# Finding the strain along [010] under uniaxial stress that gives VWO4 (Cmmm) a target mean nearest-neighbour distance

Using VASP 6.6.1 with PBE, we search for the strain along [010] under uniaxial stress at which VWO4 (Cmmm) has a mean nearest-neighbour distance of 1.9624 Å, to within 0.0009 Å. Runs can be done at -1, -0.5, 0, +0.5 and +1 %, but not at any setting in between or beyond.

The first run, at 0 %, gives 1.9668 Å. The value we have is too high, and we know that stretching a crystal usually moves its atoms apart. That points us to -0.5 %. This run gives 1.9621 Å. That meets the target of 1.9624 Å. The search is complete after two runs.